### Search over biaxial strain in the (0001) plane for a target density in AlInAs2 (R3m)

Calculations with PBE in VASP determine at which biaxial strain in the (0001) plane the density of AlInAs2 (R3m) comes to 4.418 g/cm³ within 0.020 g/cm³. The available settings are limited to -2.4, -1.2, 0, +1.2 and +2.4 %.

Our starting point is 0 %, with a result of 4.582 g/cm³.

We know that stretching a crystal usually lowers its density. As the present value is too high, the search continues with +2.4 % and obtains 4.423 g/cm³. This lies within the tolerance of the target, and the search ends here.